Which pressure gives AlB7N8 (Cm) the lattice parameter c I wanted

To find the pressure that brings the lattice parameter c of AlB7N8 (Cm) to 8.913 Å (within 0.008 Å), I ran a series of r2SCAN+D3(BJ) calculations in VASP. My runs are limited to 0, 1, 2 and 4 GPa, with nothing in between.

At 0 GPa the first calculation gives 8.827 Å. A run at one limit of the range gave a value that is too low. The search can only move inward from there. Next comes 2 GPa, with a result of 8.887 Å. The last step helped but wasn't enough, so I went further to 4 GPa, which comes out at 8.928 Å. Neither 2 GPa nor 4 GPa is within the tolerance, although 8.913 Å lies between their results and there is no setting in between. 4 GPa is the closest, giving 8.928 Å. Linear interpolation gives about 3.3 GPa for the target.